The task is set for GaAs (wurtzite). At which thickness of a film with (10-10) faces does its electron affinity come to 4.11 eV, within 0.02 eV? Calculations with PBEsol in Quantum ESPRESSO 7.5 are used to answer this. Available settings: 3.5, 6.9, 10.4 and 13.8 Å. No other settings can be run.

At 10.4 Å, a first value of 3.97 eV is obtained.

This is too low. From one run, the direction is not known. So a second run is made at 13.8 Å. It gives 4.10 eV. The target of 4.11 eV is therefore reached within the tolerance. The search stops here.